For Ga2Cu2Se3S (C2), the pressure is sought at which the maximum zone-centre phonon frequency without LO shift comes to 345 cm⁻¹, within 1 cm⁻¹. Each run is a calculation with r2SCAN in the unnamed plane-wave code. The set of settings at which calculations were possible is limited to 0, 1, 2, 3 and 4 GPa.

The search begins at 0 GPa, where the value obtained is 327 cm⁻¹. A value that is too low at an extreme setting leaves only one direction open. Accordingly, 1 GPa was examined next, and it gave 334 cm⁻¹.

A straight line through the last two results reaches the target at about 2.6 GPa. The nearest available setting is 3 GPa, which gives 348 cm⁻¹. Since the results at 1 GPa and 3 GPa bracket the target, a run is made at 2 GPa, which lies between them. The value obtained is 341 cm⁻¹. Between the adjacent settings 2 GPa and 3 GPa the result passes the target of 345 cm⁻¹, but neither lies within the tolerance. The nearest result is that of 3 GPa, namely 348 cm⁻¹. By linear interpolation, the target would be reached at about 2.6 GPa.